The question is at which strain along [001] under uniaxial stress the Fermi velocity of CoSi2 (fluorite) reaches 7.223 ×10⁵ m/s, within 0.004 ×10⁵ m/s. Calculations with optB88-vdW in CP2K answer it. Only the settings -3, -2, -1 and 0 % are available for runs.

The search starts at 0 %. The result is 7.307 ×10⁵ m/s. Run 1 used the outermost setting. The value was above the target. Settings past this end do not exist. The search therefore continues inward with -2 %. This run gives 7.260 ×10⁵ m/s. The last two results define a straight line. It meets the target near -3.6 %. The next run is at -3 %, the nearest available setting, and gives 7.226 ×10⁵ m/s. The tolerance is met. The search concludes with three runs in total.